At what share of Sn replaced by Ge does the density of SrCaSn (Pnma) reach 3.97 g/cm³, within 0.01 g/cm³? Calculations with vdW-DF-C09 in SIESTA 5.4.2 are used to answer this. Calculations are available only at 0, 25, 50, 75 and 100 %.

At 50 %, the first run yields 3.89 g/cm³. The result is too low. With only one point the direction is unknown, so the next run is at 25 %, giving 3.97 g/cm³. This run is within the tolerance, and the search concludes after two runs.